The task is to set the pressure so that the minimum direct gap of CdPbO2 (P4mm) is 1.49 eV, give or take 0.01 eV. We use PBE calculations in CP2K. The structures used here come from an earlier relaxation with rev-vdW-DF2. Only the following settings are possible for the runs: 0, 1.5, 3, 4.5 and 6 GPa.

The first run is at 4.5 GPa. It gives 1.44 eV.

The result is too low. One run is not enough to show the direction. So we also run at 1.5 GPa, which gives 1.56 eV.

The last two runs give a linear estimate of about 3.2 GPa. The nearest available setting is 3 GPa. It gives 1.49 eV.

This is within the tolerance, and the search is finished.